I wanted to find the pressure at which Si7Ge8Sn (P-4m2) had a lattice parameter a of 3.955 Å, to within 0.007 Å, and ran PET-OMat-S calculations in UPET to find it. The set of settings open to calculation was 0, 2, 4 and 6 GPa, and nothing else.

The first run, at 0 GPa, gave 4.005 Å. Since pressure usually shortens the lattice parameters and the current value was too high, the next run went to 4 GPa. That run gave 3.935 Å.

Drawing a straight line through the last two results put the target at roughly 2.9 GPa, so I ran the closest available setting, 2 GPa. It gave 3.968 Å. The target of 3.955 Å could not be reached with the available settings. It sat between the results for the adjacent settings 2 GPa and 4 GPa, neither of which was within the tolerance. 2 GPa was the closer one, at 3.968 Å, and linear interpolation suggested about 2.8 GPa.